Finding a set band gap among crystals of space group P-3m1

The question is which of 13 crystals of space group P-3m1 reaches a band gap of 0.55 eV, within 0.10 eV. Each candidate is calculated in turn, with PBE in FLEUR. The crystal structures were relaxed beforehand with LDA, a different method.

The table gives the known mean atomic mass of each candidate.

| candidate | mean atomic mass (u) |
|---|---|
| Ta3SiC2 | 99.2 |
| MgBe2N2 | 14.1 |
| Tl2PdSi2 | 114.3 |
| MgBe2As2 | 38.4 |
| Co2RuSi6 | 43.0 |
| Ca5ZnO6 | 30.1 |
| MgBe2P2 | 20.9 |
| Co2PdSi6 | 43.6 |
| Al5InN6 | 27.8 |
| Ga5InN6 | 45.6 |
| Co2IrSi6 | 53.2 |
| Ta3WN4 | 97.8 |
| CaBe2As2 | 41.6 |

For crystals of space group P-3m1, earlier results link mean atomic mass and band gap. A higher mean atomic mass mostly comes with a smaller band gap. The choice below follows this.

Run 1 is for Ta3SiC2. It gives 0.00 eV.

The last result is too low, so the search moves to a lower mean atomic mass. Ta3WN4 (97.8 u) gives 0.00 eV.

The result is too low. Next is a crystal with a lower mean atomic mass: Co2IrSi6, with 53.2 u. It gives 0.00 eV.

Too low. So the next candidate has a lower mean atomic mass. This is Co2RuSi6, at 43.0 u. Result: 0.00 eV.

This is too low. The next choice is Ca5ZnO6, whose mean atomic mass is lower, at 30.1 u. It gives 3.62 eV.

A linear estimate places the target near a mean atomic mass of 41.0 u. The next candidate is CaBe2As2 (41.6 u), the closest of those remaining, with a result of 0.60 eV.

This crystal meets the target. The search is complete.